# The density of HfSn3O8 (P-42m) as a function of pressure: locating a target value

Using r2SCAN in the unnamed plane-wave code, we search for the pressure at which the density of HfSn3O8 (P-42m) equals 8.189 g/cm³, give or take 0.010 g/cm³. Calculations are available only at 0, 2, 4 and 6 GPa, so the answer has to be one of these settings.

The search opens with a run at 0 GPa, which gives 8.098 g/cm³. At present the result is too low. We know that pressure raises the density, and this points towards 4 GPa. That setting gives 8.280 g/cm³. From a straight line through the two latest points, the target should lie at roughly 2.0 GPa. A run at 2 GPa, the nearest setting to this, yields 8.191 g/cm³. We have thus reached 8.189 g/cm³ within the tolerance, and the search finishes here.